# Screening crystals that contain lutetium for a target band gap

The search covered 11 crystals that contain lutetium, and the aim was a band gap of 4.754 eV, within 0.200 eV. The band gap was obtained for each candidate in turn with HSE06 in VASP. The crystal structures had been relaxed beforehand with PBE. For every candidate, the mean atomic mass had been known beforehand. The values are given below.

| candidate | structure | mean atomic mass (u) |
|---|---|---|
| LuVO4 | I4_1/a | 48.3 |
| LuBiO3 | P3m1 | 86.4 |
| LuScTa2Se8 | Cm | 101.1 |
| LuSc3Au4Sn4 | P-43m | 131.0 |
| Lu2Si2O7 | C2/m | 47.1 |
| Lu4AlGa3O12 | R3 | 56.4 |
| Lu2GaInO6 | P-6m2 | 63.0 |
| LuAlO3 | R3m | 50.0 |
| BaCaLuAsO6 | F-43m | 52.3 |
| Na2LaLuS4 | C2/m | 61.0 |
| LuHS | P4/nmm | 69.3 |

Among crystals that contain lutetium, a higher mean atomic mass had mostly gone with a smaller band gap in earlier results. The choice of candidates followed this trend.

For LuHS, the first candidate, the band gap was 1.253 eV. The value lay below the target. The next candidate therefore had a lower mean atomic mass: Lu2Si2O7, with 47.1 u, which gave 6.399 eV. By a linear estimate through the last two results, the target lay at a mean atomic mass of about 54.2 u. Of those not yet calculated, BaCaLuAsO6, at 52.3 u, came closest. It gave 4.821 eV. This crystal was therefore the one sought, and the search ended after three runs.